This section looks among 15 crystals of three elements for one whose mean nearest-neighbour distance lies within 0.04 Å of 1.88 Å. Each candidate was calculated in turn with SevenNet-l3i5 in SevenNet. Below, each candidate is listed with its mean atomic mass, which is already known.

```
candidate	structure	mean atomic mass (u)
Ti3GaN2	P6_3/mmc	40.2
MgCO3	R-3c	16.9
YAlO3	P6_3/mmc	32.8
Li2AuSn	F-43m	82.4
GeSnO4	F-43m	42.6
PdPtSi	half-Heusler	109.9
Nb2CrN3	Immm	46.6
Al5Ga7C3	P1	43.9
Mg4Cd3O7	R-3m	39.0
GaAlP2	P4/mmm	39.7
KBiTe2	R-3m	125.8
CaSeO4	F-43m	30.5
CuRhO2	R-3m	49.6
Al5CoCu	Cm	36.8
Ti2GeO4	spinel	33.2
```

For crystals of three elements, earlier results indicate that the mean nearest-neighbour distance is mostly larger where the mean atomic mass is higher. I chose the candidates accordingly. I began with YAlO3, which gave 1.95 Å. The value was too high. CaSeO4 has a lower mean atomic mass (30.5 u) and gave 1.90 Å. This crystal is the one that was sought, and the search ended after two runs.